# Tuning the surface energy of AlGaInN3 (P3m1) through the thickness of a film with (11-20) faces

Using PET-OMat-S in UPET 0.3.1, we look for the thickness of a film with (11-20) faces that brings the surface energy of AlGaInN3 (P3m1) to 1.40 J/m², within 0.01 J/m². We're limited here, because the only settings available for a run are 4.9, 6.6, 8.2 and 9.9 Å.

The first run is at 6.6 Å, and it comes out at 1.44 J/m².

We're too high, and we need a second point to see the trend, so we run at 4.9 Å. The result is 1.56 J/m².

That step went the wrong way, so the next run is at 8.2 Å on the other side, giving 1.43 J/m².

Since the last step went the right way without reaching the target, 9.9 Å is next, and it gives 1.40 J/m².

This lands close enough to 1.40 J/m², so we are done after four runs.

The following table lists each of these runs, from the first one to the last.

| thickness (Å) | surface energy (J/m²) |
|---|---|
| 6.6 | 1.44 |
| 4.9 | 1.56 |
| 8.2 | 1.43 |
| 9.9 | 1.40 |